We search 15 crystals that contain antimony for a minimum direct gap of 0.589 eV, within 0.100 eV, calculating one candidate at a time with HSE06@PBE in GPAW 26.7.0. Before these calculations, we relax the crystal structures with a different method, PBE.

The table gives the mean atomic mass of each candidate, which we know from the start:

\begin{tabular}{lrr}
\hline
candidate & structure & mean atomic mass (u) \\
\hline
NaSbSeS & R3m & 63.95 \\
GeSnSb4S8 & P1 & 66.78 \\
KSbO2 & R-3m & 48.21 \\
CaMg2Sb2 & P-3m1 & 66.44 \\
GaAlSb2 & R3m & 85.06 \\
Al3BiSb2 & I-4m2 & 88.91 \\
GaAlSb2 & Pmc2\_1 & 85.06 \\
Al3GaSb2As2 & Fmm2 & 68.00 \\
K3SbTe4 & R3c & 93.68 \\
Na2LiSbI6 & P4/m & 93.61 \\
GaAlSb2 & P3m1 & 85.06 \\
Ta3SbO10 & Pmm2 & 58.90 \\
Pb4BiSb3O14 & R-3m & 73.96 \\
B2SbAs & P3m1 & 54.58 \\
Na3BiSbCl9 & P3m1 & 51.34 \\
\hline
\end{tabular}

For crystals that contain antimony, earlier results tell us something useful: when the mean atomic mass is higher, the minimum direct gap is mostly smaller. So we let the mean atomic mass steer the search.

1. We begin with GaAlSb2 (Pmc2_1) and get 0.952 eV.
2. That is too high, so we pick a crystal with a higher mean atomic mass: Na2LiSbI6, at 93.61 u, which gives 0.622 eV.

So this is the crystal we are looking for, and we stop after two runs.